This search varies the pressure for Mg2Pb (antifluorite). The target is a volume per atom of 24.26 Å³, give or take 0.10 Å³. The calculations use PBEsol in Quantum ESPRESSO. The runs are limited to 0, 1.5, 3 and 4.5 GPa.

We start at 0 GPa. The result is 26.63 Å³. So far the result is too high. Since pressure lowers the volume per atom, the next run uses 1.5 GPa. The result is 25.69 Å³. The last step went the right way but not far enough. The next run goes further, to 3 GPa. It gives 24.89 Å³. Drawing a straight line through the last two results gives about 4.2 GPa. The nearest setting we can use is 4.5 GPa. There the value is 24.22 Å³. This is close enough to the target of 24.26 Å³. The search is complete.